## The band gap of crystals of space group I-4m2: locating a target value

We have 15 crystals of space group I-4m2. We look for one with a band gap of 2.11 eV, within 0.10 eV. Each candidate is calculated separately with LDA, using GPAW. The crystal structures were relaxed beforehand with PBE. The mean atomic mass is known in advance for each crystal. Here are the values.

```
candidate  mean atomic mass (u)
ZnCd2Se2S                 80.03
HfNiPtSi2                 97.69
InGeSbS4                  62.49
SnPb                     162.95
BeCd2Se2S                 70.64
Cd2HgSe2S                102.57
ZrHfO4                    55.62
HfTiO4                    48.39
YTaGe2O8                  45.26
HfWO4                     71.05
Mg3Te2S                   60.03
YGeSbS4                   58.79
Al2GaAs2P                 50.75
GeBi2Te4                 143.00
YNbSi2O8                  30.50
```

What do earlier results tell us? For crystals of space group I-4m2, the band gap is mostly smaller when the mean atomic mass is higher. We pick candidates with this in mind. For HfWO4, the first candidate, we get 0.00 eV. The value falls short of the target. Next is YNbSi2O8, with a lower mean atomic mass, namely 30.50 u. The calculation gives 2.57 eV. Fit a straight line to the last two results. The target then lies at a mean atomic mass of roughly 37.76 u. So we take YTaGe2O8, whose mean atomic mass is 45.26 u. It gives 3.42 eV. The value for YTaGe2O8 went away from the target. The mean atomic mass is clearly not the only factor. The search continues. We are too high. A crystal with a higher mean atomic mass should help. BeCd2Se2S has 70.64 u and gives 0.95 eV. The last two results define a straight line. On it, the target falls at a mean atomic mass of about 58.72 u. YGeSbS4 comes closest, with 58.79 u, and gives 0.21 eV. For YGeSbS4 the value moved the wrong way. The rule of thumb fails here. The mean atomic mass alone does not decide the result. We continue. We are too low. A crystal with a lower mean atomic mass should help. HfTiO4 has 48.39 u and gives 2.17 eV. So this is the crystal we wanted. The search took six runs.